## Pressure and the lattice parameter a of Ga6InAs7 (R3m)

The pressure required for Ga6InAs7 (R3m) to have a lattice parameter a of 3.966 Å, within a tolerance of 0.007 Å, is found through a series of GFN1-xTB calculations in tblite. Calculations are available only at the settings 0, 2, 4, 6 and 8 GPa.

The opening run is made at 0 GPa and gives 4.087 Å. It is known that pressure usually shortens the lattice parameters. As the result so far is too high, the search moves to 4 GPa, where the value is 4.004 Å. A linear estimate from the last two results places the target near 5.8 GPa. The closest setting available, 6 GPa, yields 3.970 Å. With the result inside the tolerance, the search is complete after three runs.

The runs are summarized below in the sequence in which they were made.

```
pressure (GPa),a (Å)
0,4.087
4,4.004
6,3.970
```